### Search over pressure for a target Grüneisen parameter in PbF2 (fluorite)

Using PBEsol in VASP, we searched for the pressure that brings the Grüneisen parameter of PbF2 (fluorite) to 1.1, with a tolerance of 0.1. The set of settings we were able to run comprises 5, 10, 15 and 20 GPa and nothing else.

A first run at 10 GPa yielded 1.4. The result lay too high. To learn which way to move, we ran a second calculation at 5 GPa, giving 1.8. Following a straight line through the previous two results, we expected to meet the target at about 13.7 GPa. The closest available setting, 15 GPa, gave 1.1. Since this is within the tolerance, the search was complete.